Search over biaxial strain in the (001) plane for a chosen Drude plasma energy of Pt2Si (I4/mmm)

Runs with PBEsol in Quantum ESPRESSO are used to find the biaxial strain in the (001) plane at which Pt2Si (I4/mmm) reaches a Drude plasma energy of 7.198 eV. A deviation of up to 0.020 eV is accepted. Calculations are available only at -1, -0.5, 0, +0.5 and +1 %.

The starting point is +1 %. There the value is 7.003 eV.
A value that is too low came from the first run. That run used a setting at the end of the range. The remaining candidates all lie on one side. 0 % comes next. The result is 7.268 eV.
Between 0 % and +1 % the value passes the target. The next run is placed at +0.5 %. It gives 7.191 eV.
This value is close enough to the target. The search is complete.
An exact value of 7.198 eV corresponds to about +0.455 %, by interpolation between the runs.